A target shear modulus among crystals of space group R32

Among 16 crystals of space group R32, the aim is to find one with a shear modulus of 106.66 GPa, within 4.00 GPa, by calculating the shear modulus with PET-OMat-S in UPET for one candidate after another.

Listed below is the volume per atom of each candidate, taken from earlier calculations.

\begin{tabular}{lr}
\hline
candidate & volume per atom (Å³) \\
\hline
Ag3Au2Bi & 19.971 \\
Nb3P2C & 14.812 \\
Cr3Mo3Ge2 & 13.671 \\
Pd6Te5Se & 21.500 \\
Ti3Al2Mo3 & 15.830 \\
V2Al3As3 & 15.894 \\
Ti3Al2W3 & 15.945 \\
AlFeO3 & 9.640 \\
W3P2C & 13.310 \\
TiCo5 & 11.391 \\
Au5Bi & 19.888 \\
Zr3Hf2Al & 21.819 \\
Hf3Ti3N4 & 12.660 \\
SnO2 & 26.621 \\
V3S2 & 14.379 \\
Mn2FeTe3 & 21.595 \\
\hline
\end{tabular}

Earlier results for crystals of space group R32 show that those with a larger volume per atom mostly have a lower shear modulus, which guides the choice among these candidates.

The search starts with W3P2C, which gives 142.86 GPa. That is too high, so a crystal with a larger volume per atom comes next: V2Al3As3, whose volume per atom is 15.894 Å³. It gives 31.96 GPa. A straight line through the last two results puts the target at a volume per atom of about 14.153 Å³. Of those left, V3S2 comes nearest (14.379 Å³), and it gives 48.82 GPa. Next, because the value is too low, comes Cr3Mo3Ge2, whose volume per atom of 13.671 Å³ is smaller. Its result is 105.33 GPa. The crystal thus meets the target within the tolerance, and the search ended.